## Tuning the minimum direct gap of PH2SeC8F3 (P-1) by pressure

Calculations with rVV10 in VASP were used to locate the pressure at which the minimum direct gap of PH2SeC8F3 (P-1) came to 1.109 eV, within 0.020 eV. Only the settings 0, 1.5, 3 and 6 GPa were available for the calculations.

A first calculation was performed at 3 GPa and yielded 1.233 eV. With the value above the target and only one run available, the direction was unknown. A second run at 6 GPa gave 1.096 eV. This met the target of 1.109 eV within the tolerance, completing the search after two runs.